# Finding a crystal with a wanted minimum direct gap among crystals that contain lithium

We search 11 crystals that contain lithium for a minimum direct gap of 8.336 eV, within 0.300 eV. Candidates are calculated one by one with mBJ in VASP 6.6.1. The geometries come from an earlier relaxation with r2SCAN. The table gives the known mean atomic mass of each candidate.

| candidate | structure | mean atomic mass (u) |
|---|---|---|
| BaLiLaTeO6 | F-43m | 50.7 |
| Li7VO6 | R3 | 14.0 |
| LiTaN2 | R-3m | 54.0 |
| Cs2LiInCl6 | R-3m | 60.0 |
| Li2CO3 | P6_3/mmc | 12.3 |
| LiSiBO4 | I-4 | 15.7 |
| Li2BiSbO4 | Pmma | 51.1 |
| LiAuTe4 | P2/c | 119.1 |
| LiNbO3 | R-3c | 29.6 |
| LiCdAgSiS4 | I-4 | 47.9 |
| LiAlO2 | I4_1/amd | 16.5 |

In crystals that contain lithium, a higher mean atomic mass tends to come with a smaller minimum direct gap. Earlier results show this, and it steers the next pick.

First comes Cs2LiInCl6, with a result of 4.785 eV.

That is too low. So we take a crystal with a lower mean atomic mass: LiAlO2, at 16.5 u. It gives 8.226 eV.

This is the crystal we looked for.